Finding the biaxial strain in the (0001) plane that sets the in-plane stress of K5CuSe3 (P-62m)

Target: an in-plane stress of −0.35 GPa for K5CuSe3 (P-62m), within 0.07 GPa. Setting: biaxial strain in the (0001) plane. Method: PET-OMat-S in UPET. Calculations are available only at -1.5, -0.75, +0.75 and +1.5 %.

The search begins at +1.5 %, with a result of 0.64 GPa. Because more stretching needs more tensile stress, a result that is too high points to +0.75 %. That setting gives 0.34 GPa. Drawing a straight line through the last two results points to about −0.97 %. At the nearest setting, −0.75 %, the result is −0.38 GPa. The target is reached within the tolerance. In total, three runs were made.